We want to find, among 9 crystals of space group Pm-3m that contain oxygen, one whose volume per atom is 18.689 Å³ to within 0.300 Å³. Each candidate is calculated in turn with r2SCAN in the unnamed code. For guidance, the table below gives the known mean atomic mass of each candidate.

```
candidate  mean atomic mass (u)
Y3GaO                     70.49
Li8S3O                    13.97
Cd3HgO4                   75.23
La4O                     114.33
Ca3VO4                    29.40
Sc4O                      39.16
Li8Se3O                   25.70
VO                        33.47
Li8Te3O                   37.86
```

For crystals of space group Pm-3m that contain oxygen, earlier results suggest that the mean atomic mass and the volume per atom mostly rise together, so those with a higher mean atomic mass tend to have a larger volume per atom. This guides the choice.

The first candidate is VO, and its volume per atom comes out as 9.827 Å³.

Below target. The next choice is Y3GaO, with a higher mean atomic mass of 70.49 u. Its result is 20.603 Å³.

That is too high, so a crystal with a lower mean atomic mass is next: Sc4O, whose mean atomic mass is 39.16 u. It gives 18.887 Å³.

This is the crystal we were looking for, so the search ends here, after three runs.